We set out to find which of 14 crystals of space group P6_3mc has a maximum zone-centre phonon frequency without LO shift of 846.6 cm⁻¹, within 40.0 cm⁻¹, calculating the maximum zone-centre phonon frequency without LO shift with PBE in VASP 6.6.1 for one candidate at a time. For each of the candidates, the mean nearest-neighbour distance is available from previous calculations, as shown below.

| candidate | mean nearest-neighbour distance (Å) |
|---|---|
| WSiC2 | 1.940 |
| ZrSiO4 | 1.689 |
| SrSnSe3 | 2.806 |
| MgCdSe2 | 2.620 |
| Zn3Te2Se | 2.580 |
| Ge3C | 2.160 |
| PH4F | 1.493 |
| MgZnSe2 | 2.512 |
| ScGa2N3 | 1.994 |
| Ga2InSb3 | 2.727 |
| Cd2SeS | 2.599 |
| NbTlC2 | 2.089 |
| MgHgSe2 | 2.634 |
| BaIn2SbP | 2.907 |

Since earlier work on crystals of space group P6_3mc found that a larger mean nearest-neighbour distance usually accompanies a lower maximum zone-centre phonon frequency without LO shift, the candidates were chosen with this in mind.

Our starting point was NbTlC2, for which the calculation gave 753.0 cm⁻¹. With the value below the target, we moved to WSiC2, whose mean nearest-neighbour distance of 1.940 Å is smaller, and found 760.1 cm⁻¹. Since the value lay below the target, the next candidate was ZrSiO4, which has a smaller mean nearest-neighbour distance of 1.689 Å, and its calculation returned 1086.6 cm⁻¹. After three runs, the search closes without finding the crystal it was looking for. The rule behind the search, applied to the results so far, calls for a mean nearest-neighbour distance between 1.689 Å and 1.940 Å, but no candidate that remains untried lies within those bounds. Of the crystals computed, WSiC2 came closest, with 760.1 cm⁻¹.